### Finding the biaxial strain in its plane that gives NbWSe2S2 (single layer) a set film height

Find, with PBE in GPAW, the biaxial strain in its plane that gives NbWSe2S2 (single layer) a film height of 3.17 Å within 0.01 Å. Only the settings 0, +1.5, +3 and +4.5 % are available for runs.

At +4.5 %: 3.14 Å. With the extreme setting the value is too low, which leaves settings on one side only. +1.5 % comes next and gives 3.22 Å.

The last two runs, joined by a straight line, point to about +3.4 %. At +3 %, the closest available, the result is 3.18 Å. The result is close enough to 3.17 Å, so the search is complete after three runs.